The question here was which of the 9 crystals that contain zinc reaches an effective hole mass of 0.201 mₑ to within 0.007 mₑ. I used MS2 in GPAW and calculated the candidates one after the other.

I started from earlier calculations of the minimum direct gap, which I collected for all candidates in this table:

| candidate | structure | minimum direct gap (eV) |
|---|---|---|
| MgZnSe2 | P3m1 | 2.1 |
| Zn4TeSeS2 | Cm | 1.3 |
| MgZnSeS | P3m1 | 2.2 |
| ZnCdSeS | R3m | 1.5 |
| ZnSe | wurtzite | 1.7 |
| Zn5CdSe2S4 | P3m1 | 1.7 |
| ZnTe | zinc blende | 1.6 |
| ZnSe | zinc blende | 1.7 |
| ZnSiAs2 | I-42d | 1.4 |

Earlier results for crystals that contain zinc show that those with a larger minimum direct gap mostly have a larger effective hole mass. I used this to guide my choice.

The search started with MgZnSeS, whose effective hole mass turned out to be 0.575 mₑ.

To bring the result down, I went to ZnSiAs2, which has a smaller minimum direct gap (1.4 eV). Its result was 0.200 mₑ.

This crystal is the one I was looking for, so the search ended there.